My goal was to find, among 14 crystals that contain tantalum, one whose density comes to 11.8 g/cm³ within 0.3 g/cm³. I ran r2SCAN calculations in the unnamed code for one candidate at a time. The table below gives the mean atomic mass of each candidate, known before the search.

```
candidate            mean atomic mass (u)
Ba3Hf2TaO9 (P4/mmm)                    73
HfTaC2 (R-3m)                          96
TaNb3C3 (R3m)                          71
Sc2TaNbO8 (I-4)                        41
Ta2CuRu (I4/mmm)                      132
TaGe (P6_3/mmc)                       127
TaAlMoC (P6_3mc)                       79
TaWSi2Ge2 (Cm)                         94
Ta2O5 (Pmm2)                           63
Y2TaAs3O (Immm)                        86
Ta2VB6 (R-3m)                          53
Ta3MoO8 (Cm)                           64
TaAu (P4/nmm)                         189
ZrTaAlC (P-6m2)                        78
```

From what we already know about crystals that contain tantalum, a higher density usually comes with a higher mean atomic mass. That guided the next pick.

I began with TaAu and found a density of 17.9 g/cm³. That was too high. I tried TaGe next, with a mean atomic mass of 127 u, which is lower, and found 9.7 g/cm³. A linear estimate from the two latest results gives a mean atomic mass near 143 u. I picked Ta2CuRu, whose mean atomic mass of 132 u is closest, and found 14.4 g/cm³. In short, the search is over and nothing matched. The rule behind the search, together with what I have seen so far, puts the wanted mean atomic mass between 127 u and 132 u. Not one of the candidates left to try lies between those values. Across three runs, the closest I came was TaGe, at 9.7 g/cm³.